Which biaxial strain in the (100) plane gives the density of states near the Fermi level we want for In2Ni3Bi2 (C2/m)

For In2Ni3Bi2 (C2/m) we search for the biaxial strain in the (100) plane that gives a density of states near the Fermi level of 0.519 states/eV per atom within 0.006 states/eV per atom. Each run is a PBEsol calculation in FLEUR. The crystal structures were relaxed beforehand with r2SCAN, not with the method used for these values. Only 0, +1.5, +3 and +4.5 % are available as settings for a run.

We start at 0 % and get 0.504 states/eV per atom. With the first run at an end of the range and its value too low, there is just one side left to search. Next in line is +3 %, giving 0.570 states/eV per atom. The target lies between the results at 0 % and +3 %, so the next run is at +1.5 %, between the two. It gives 0.536 states/eV per atom. The search ends without a match. The target of 0.519 states/eV per atom lies between the results for 0 % and +1.5 %, which are neighbouring settings, but neither result is within the tolerance. The closer one is 0 %, with 0.504 states/eV per atom. A straight line between the two results reaches the target at about +0.7 %.